We want to find the biaxial strain in the (001) plane at which Ca2In (Pnma) has a density of 3.60 g/cm³, give or take 0.01 g/cm³. The runs use PBEsol in Quantum ESPRESSO. Calculations are possible at -2, -1, 0, +1 and +2 %, and at no other settings.

Running at +1 % first, we obtain 3.45 g/cm³.
The result so far is too low. Since stretching a crystal usually lowers its density, the next run moves to 0 %, which gives 3.50 g/cm³.
A straight line through the last two runs reaches the target at about -2.0 %. The nearest available setting is -2 %, which gives 3.60 g/cm³.
This meets the target within the tolerance. The search took three runs in total.